## Biaxial strain in the (001) plane and the volume per atom of SiGe3 (P2_1/m)

Search log for SiGe3 (P2_1/m): which biaxial strain in the (001) plane gives a volume per atom of 22.716 Å³, with a tolerance of 0.020 Å³? Each point is a CHGNet 0.3.0 calculation in the chgnet package. Only -2, -1, 0, +1 and +2 % are available as settings for the runs.

Starting point 0 % yields 22.845 Å³. Current result is too high, and stretching a crystal usually gives it more volume. That points to -1 %, which comes out at 22.715 Å³.

This meets the tolerance. Search finished. For the record, interpolating between the runs puts exactly 22.716 Å³ near -0.99 %.